### Which strain along [1-100] under uniaxial stress gives MgZn3SnO6 (R3m) the wanted uniaxial stress

This search finds the strain along [1-100] under uniaxial stress that gives MgZn3SnO6 (R3m) a uniaxial stress of −0.96 GPa, within 0.10 GPa. Each run is a SevenNet-l3i5 calculation in SevenNet 0.13.0. Calculations are available only at -1, -0.5, +0.5 and +1 %.

The search starts at −1 %, which gives −1.17 GPa. The value so far is too low. Since more stretching needs more tensile stress, the next run uses −0.5 %, which gives −0.58 GPa. Between −1 % and −0.5 % the result crosses −0.96 GPa, yet neither setting falls within tolerance. The nearer of the two is −1 %, giving −1.17 GPa. Interpolating linearly between them gives about −0.82 % for the target.